The question addressed here is at which biaxial strain in the (010) plane the minimum direct gap of Zn6CdO7 (Imm2) equals 0.297 eV to within 0.005 eV. Calculations with LDA in CP2K are used to answer it. The calculations used structures previously relaxed with PBEsol. The available runs are restricted to the settings 0, +0.8, +1.6 and +2.4 %.

Starting at 0 %, the calculation returns 0.332 eV. Because the initial run was made at the extreme setting and its value was too high, the search could continue in one direction only. At +1.6 % the value is 0.264 eV. From the last two runs, a linear estimate puts the target at approximately +0.82 %. The next run is therefore at +0.8 %, the nearest setting available, and gives 0.299 eV. This lies within the tolerance, and the search is complete after three runs.

The runs described above are listed below in the order in which they were performed.

<table>
<tr><th>strain (%)</th><th>minimum direct gap (eV)</th></tr>
<tr><td>0</td><td>0.332</td></tr>
<tr><td>1.6</td><td>0.264</td></tr>
<tr><td>0.8</td><td>0.299</td></tr>
</table>